I want to find, among 11 crystals that contain zinc, one with a band gap of 0.604 eV within 0.100 eV. Each candidate is calculated separately with WC in GPAW. I took the crystal structures from earlier relaxations with PBEsol.

Below is the mean atomic mass of every candidate, known before the search.

```
candidate           mean atomic mass (u)
Ba2ZnWO6 (Fm-3m)                    62.0
Zr2ZnPbO6 (P4/mmm)                  55.1
NaZnHBr2 (Pmmm)                     49.8
ZnHgAsBr (R3m)                     105.2
MgZn2Se3 (P3m1)                     65.3
MgZn2S3 (P3m1)                      41.9
MgZn2O3 (P3m1)                      33.8
Zn2HgS3 (P3m1)                      71.3
MgZn2Te3 (P3m1)                     89.6
K3ZnH5 (I4/mcm)                     20.9
Mg3ZnF8 (Immm)                      24.2
```

I choose using a trend from earlier results for crystals that contain zinc: where the mean atomic mass is higher, the band gap is mostly smaller. For NaZnHBr2, my first candidate, I obtain 1.511 eV. To bring the value down I need a higher mean atomic mass, so I calculate MgZn2Se3 (65.3 u) and find 1.416 eV. The result is above the target. Next I try Zn2HgS3, whose mean atomic mass is higher (71.3 u), and obtain 0.616 eV. That matches the target of 0.604 eV within the tolerance, so I stop here.